Target: a minimum optical phonon frequency of 120.3 cm⁻¹ for SrTiN2 (P4/nmm), within 0.5 cm⁻¹. The pressure is varied in PBEsol runs with VASP 6.6.1. We can run at 0, 5, 10 and 15 GPa only.

At 0 GPa, the first run gives 112.0 cm⁻¹.

The opening run took the outermost setting and fell short of the target. This leaves a single direction open. Moving to 10 GPa gives 120.3 cm⁻¹. This meets the target of 120.3 cm⁻¹ within tolerance, and no further runs are needed.